We want the uniaxial strain along x that brings the volume per atom of GaN (wurtzite) to 11.24 Å³, with a tolerance of 0.02 Å³. To find it, we run calculations with PBEsol in the unnamed plane-wave code at several settings. The available settings are limited to -3, -2.4, -1.8, -1.2, -0.6 and 0 %.

We start at -1.8 %. The result is 11.17 Å³.

With the result too low, we use a piece of physics: stretching a crystal usually gives it more volume. That puts the next setting at 0 %, and the calculation gives 11.37 Å³.

From the last two results, a straight line suggests about -1.17 %. So we try -1.2 %, the nearest available setting. The result is 11.23 Å³.

That is close enough to the target of 11.24 Å³, and we can stop.